Locating the thickness of a film with (110) faces at which GaCuSe2 (I-42d) reaches a target minimum direct gap

We want to find the thickness of a film with (110) faces at which GaCuSe2 (I-42d) has a minimum direct gap of 0.98 eV, give or take 0.02 eV. The runs use PBE in Quantum ESPRESSO. We can run the calculation at 4, 6, 8.1 and 10.1 Å, and at no other setting.

Our starting point is 6 Å, which gives 1.03 eV. The result lies above the target, but a single run says nothing about the direction. A second run at 8.1 Å gives 0.98 eV. This is within the tolerance, so the search ends here.